# Tuning the mean nearest-neighbour distance of PbSe (rock salt) through the share of Pb replaced by Sn

This search targets a mean nearest-neighbour distance of 3.084 Å (within 0.004 Å) for PbSe (rock salt) by varying the share of Pb replaced by Sn. All runs use PBE in GPAW 26.7.0. Calculations were feasible at 0, 25, 50, 75 and 100 % and at no other setting.

A first calculation at 0 % results in 3.107 Å. My first result, obtained at one limit of the settings, exceeded the target. With only one direction left to explore, I ran 50 % next and obtained 3.067 Å. Drawing a straight line through the two most recent results, I place the target at about 29 %. The calculation at 25 %, the closest setting available, yields 3.087 Å. I reach the target at 25 % with 3.087 Å, after three runs in total.